Picking a crystal from crystals of space group P4/nmm by its formation energy

The question is which of 11 crystals of space group P4/nmm has a formation energy of -2.40 eV/atom, within 0.08 eV/atom. I calculated candidates one at a time using PBE+U in VASP. This table gives the mean atomic mass of each candidate, known before the search.

| candidate | mean atomic mass (u) |
|---|---|
| LiVPd2O4 | 41.8 |
| YMnTlO4 | 58.9 |
| Sr2FeO3F | 42.6 |
| LaCrAgO4 | 51.8 |
| EuPt2Bi2 | 192.0 |
| EuPd2Bi2 | 156.6 |
| EuNi2Bi2 | 137.5 |
| GdCu2Sn2 | 104.4 |
| EuZn2GaGe | 85.0 |
| NaScMn2O4 | 30.2 |
| EuAu3Si | 154.2 |

The choice follows a trend seen earlier among crystals of space group P4/nmm, where a higher mean atomic mass mostly goes with a higher formation energy. For Sr2FeO3F, the first one I calculated, the formation energy is -2.91 eV/atom. That is too low, so next is a crystal with a higher mean atomic mass: YMnTlO4, with 58.9 u. It gives -2.37 eV/atom. This crystal fits the target within the tolerance, and I stopped the search after two runs.